The aim is to find the share of P replaced by Se that gives Mg3P2 (Pn-3m) a lattice parameter a of 6.002 Å, within 0.003 Å. This is worked out with a series of calculations using MACE-MPA-0 in MACE. Results can be obtained for 0, 6.25, 12.5 and 25 % and nothing in between.

A first calculation at 25 % yields 6.054 Å. The opening run sat at one end of the range of settings, and its value was too high. With only one direction left to explore, we move to 6.25 %, which produces 6.014 Å. A straight line through the last two runs reaches the target at about 0.6 %. The nearest available setting is 0 %, which gives 6.002 Å. That is within the tolerance, so the search ends here after three runs.

For reference, here are all the runs, in the order they were carried out.

```
share replaced (%)  a (Å)
25                  6.054
6.25                6.014
0                   6.002
```